The search covers 8 crystals of space group R32 that contain oxygen, looking for one with a density of 6.8 g/cm³, within 0.2 g/cm³. Each candidate is calculated separately with LDA in SIESTA 5.4.2. We already have the mean atomic mass of each crystal, as listed here.

| candidate | mean atomic mass (u) |
|---|---|
| YAlO3 | 33 |
| KLiBi2O6 | 56 |
| AlGaO3 | 29 |
| BaSc2B2O7 | 30 |
| MgSnO3 | 38 |
| SrSc2B2O7 | 26 |
| ZnSnO3 | 46 |
| YInO3 | 50 |

The search is guided by earlier results for crystals of space group R32 that contain oxygen, in which a higher mean atomic mass usually came with a higher density. First up is MgSnO3, which gives 5.7 g/cm³. That is too low, so the next candidate should have a higher mean atomic mass: ZnSnO3, at 46 u. It gives 6.9 g/cm³. That matches the target of 6.8 g/cm³ within the tolerance, so the search ends with this crystal.